Searching crystals with the wurtzite structure for a crystal of given band gap

Which of 13 crystals with the wurtzite structure has a band gap of 0.7 eV, within 0.1 eV? The band gap is computed one candidate at a time with WC in FLEUR. Relaxation was done separately, with PBEsol. Candidates and their known mean atomic mass:

```
candidate  mean atomic mass (u)
CdSe                      95.69
BN                        12.41
MgSe                      51.64
MnTe                      91.27
MgO                       20.15
SnC                       65.36
MgTe                      75.95
ZnO                       40.69
BP                        20.89
SiC                       20.05
SiGe                      50.36
AgCl                      71.66
AgBr                      93.89
```

Earlier results for crystals with the wurtzite structure show that a higher mean atomic mass mostly goes with a smaller band gap, which guides the choice here. I started with BP. Its band gap comes out as 0.9 eV. Too high. A higher mean atomic mass should help, so ZnO (40.69 u) comes next and yields 0.7 eV. That is the one, so no further candidates need to be checked.